The task is to find the biaxial strain in the (001) plane at which Ti8CN3 (C222) has a mean nearest-neighbour distance of 2.054 Å, within 0.001 Å, using PBEsol calculations in VASP 6.6.1. Here the choice is restricted: a run can be set up at 0, +1, +2 and +3 %, but nowhere else.

At +2 %, the starting point, the result is 2.064 Å.

It is well established that stretching a crystal usually moves its atoms apart. Given that the current value is too high, +1 % is the natural next choice, and it yields 2.054 Å. That meets the target within the tolerance, so no further runs are needed.